We determine the biaxial strain in the (11-20) plane at which the density of Zr3HfC3N (R3m) reaches 8.212 g/cm³ within 0.010 g/cm³, using PBEsol calculations in Quantum ESPRESSO 7.5. Calculations are available only at the following settings: -0.8, 0, +0.8 and +1.6 %.

Starting at 0 %, the calculation returns 8.403 g/cm³.
The current value is too high. Since stretching a crystal usually lowers its density, the next run uses +1.6 % and gives 8.205 g/cm³.
This meets the target of 8.212 g/cm³ within tolerance, and the search stops.